It is to be determined at which biaxial strain in the (10-10) plane the volume per atom of NaNbS2 (P6_3/mmc) reaches 17.3 Å³, within 0.1 Å³. This is answered by calculations with PBE in VASP 6.6.1. Runs are possible at the following settings only: -3, -1.5, 0, +1.5 and +3 %.

The first run is made at 0 % and gives 18.0 Å³. The value obtained so far is too high. Since stretching a crystal usually gives it more volume, the next run is made with -1.5 %, which gives 17.7 Å³. The last two runs are joined by a straight line, which meets the target at roughly -3.5 %. A run at -3 %, the nearest available setting, yields 17.3 Å³. The target is thereby met within the tolerance, so no further runs are made.